# Finding the biaxial strain in the (110) plane that gives BaTiO3 (cubic perovskite) the wanted density

I wanted to find the biaxial strain in the (110) plane at which BaTiO3 (cubic perovskite) had a density of 5.837 g/cm³, to within 0.010 g/cm³, and ran PBE calculations in VASP to find it. The calculations could only be run at 0, +0.8, +1.6 and +2.4 %.

My first run was at 0 %. It gave 5.902 g/cm³. The result so far was too high, and stretching a crystal usually lowers its density. That pointed to +0.8 % as the next setting, which gave 5.835 g/cm³. That matched the target of 5.837 g/cm³ within the tolerance, so I stopped.